### Picking a crystal by formation energy from crystals of space group R3m

Aim: find which of 10 crystals of space group R3m reaches a formation energy of -2.11 eV/atom, give or take 0.07 eV/atom. Method r2SCAN+D3(BJ), program unnamed, one crystal at a time. Table of volume per atom for the candidates, taken from earlier calculations:

```
candidate   volume per atom (Å³)
InGaZnO4                    11.6
HfTiGe                      19.5
ScBiTe2S                    29.1
AlSbO3                      11.2
GaInCuO4                    11.4
ZnCd3TeSe3                  28.2
InBiTe2S                    29.7
NbTeS                       23.2
Zn3AlInO6                   11.3
MgHg4Te4Se                  33.3
```

In earlier results for crystals of space group R3m, volumes per atom and formation energies mostly rise together, a larger volume per atom with a higher formation energy. That guides which candidate I try. The first crystal I calculate is InBiTe2S, with a formation energy of -0.39 eV/atom. That is above the target. I move to a smaller volume per atom and take AlSbO3 (11.2 Å³), which gives -2.28 eV/atom. The linear estimate from the last two results is a volume per atom of roughly 12.9 Å³. The closest remaining candidate is InGaZnO4, at 11.6 Å³. Result: -1.91 eV/atom. Above target, so I go to Zn3AlInO6, with a smaller volume per atom of 11.3 Å³, and get -2.07 eV/atom. This is the crystal I was looking for, and the search ends after four runs.